Among 16 crystals that contain iron, one with a net spin moment per atom of 0.307 μB, within 0.050 μB, was sought. Candidates were calculated one after another with PBE in VASP. The crystal structures had been relaxed with PBEsol before these calculations. Each candidate's density of states near the Fermi level, as obtained in earlier calculations, is given in the following table.

| candidate | structure | DOS within 0.2 eV of the Fermi level (states/eV per atom) |
|---|---|---|
| Fe2Ni2O | Cmmm | 0.68 |
| FeAs | NiAs type | 0.85 |
| MnFe2Pd3 | Pmmm | 0.60 |
| VMn2FeO6 | P4/mmm | 0.30 |
| Fe2Ni2N | Cmmm | 1.03 |
| FeCoNi2 | Pmmm | 0.89 |
| InFe2Sb | P2_1 | 1.02 |
| LiFeO2 | R-3m | 0.65 |
| TiFeO3 | Cmcm | 0.38 |
| TaFePb2O6 | P4/mmm | 0.31 |
| FeCo2Pd | Pmmm | 0.95 |
| Mg2VFeO6 | P4/mmm | 0.27 |
| Sr2TiFeO6 | P4/mmm | 0.19 |
| FeCo2Ni | Pmmm | 1.10 |
| FeCo6Pt | P4/mmm | 1.15 |
| MnFeSeS | R3m | 0.46 |

The choice of candidates followed a trend seen in earlier results for crystals that contain iron: where the density of states near the Fermi level was higher, the net spin moment per atom was mostly larger as well.

1. Candidate 1, TaFePb2O6, gave a net spin moment per atom of 0.384 μB.
2. Too high. A lower density of states near the Fermi level was sought, and VMn2FeO6, at 0.30 states/eV per atom, gave 1.245 μB.
3. With VMn2FeO6 the result moved away from the target, contrary to the rule of thumb. More than the density of states near the Fermi level was involved, so the search went on. Since the value exceeded the target, Sr2TiFeO6 was chosen for its lower density of states near the Fermi level of 0.19 states/eV per atom. Its result was 0.332 μB.

It matched 0.307 μB within the tolerance, which identified it as the crystal looked for. The search took three runs.